The question is at which strain along [0001] under uniaxial stress the volume per atom of Ge6SnC (P3m1) reaches 20.37 Å³, within 0.02 Å³. Calculations with LDA in CP2K 2026.2 answer it. The set of accessible settings is limited to 0, +1, +2 and +3 %.

The first run is made at +1 %. It gives 20.23 Å³. Status: the value is too low. Known relation: stretching a crystal usually gives it more volume. Next setting: +3 %. Result: 20.53 Å³. Drawing a straight line through the last two runs puts the target at about +1.9 %. The run is made at +2 %, as close as possible. It gives 20.38 Å³. The target of 20.37 Å³ is met within the tolerance. The search stops here.